To find a maximum zone-centre phonon frequency without LO shift of 279 cm⁻¹, within 8 cm⁻¹, among 11 crystals that contain tellurium, I ran PBEsol calculations in SIESTA for one candidate after another.

For each candidate, the mean nearest-neighbour distance from earlier calculations is as follows.

| candidate | structure | mean nearest-neighbour distance (Å) |
|---|---|---|
| GaIn3Te4 | Cmmm | 3.04 |
| Hg4TeS3 | P3m1 | 2.59 |
| Pd3Bi2Te2 | R-3m | 2.76 |
| AlAgTe2 | P-3m1 | 2.87 |
| AlCuTe2 | I-42d | 2.58 |
| Li2AlPTe | P4/mmm | 2.54 |
| Pb2TeSe | P-4m2 | 3.00 |
| HgZnTe2 | P3m1 | 2.71 |
| ZnTe | P6_3mc | 2.62 |
| Sn2TeSe | P4/mmm | 3.09 |
| NbCu3Te3Se | R3m | 2.51 |

The choice of the next candidate is guided by earlier results for crystals that contain tellurium, in which a larger mean nearest-neighbour distance mostly coincided with a lower maximum zone-centre phonon frequency without LO shift.

1. The first candidate is Li2AlPTe, with a calculated maximum zone-centre phonon frequency without LO shift of 456 cm⁻¹.
2. Since the result is above the target, I chose a crystal with a larger mean nearest-neighbour distance, namely AlAgTe2 (2.87 Å), which gave 276 cm⁻¹.

That matches the target of 279 cm⁻¹, so this crystal is the one looked for.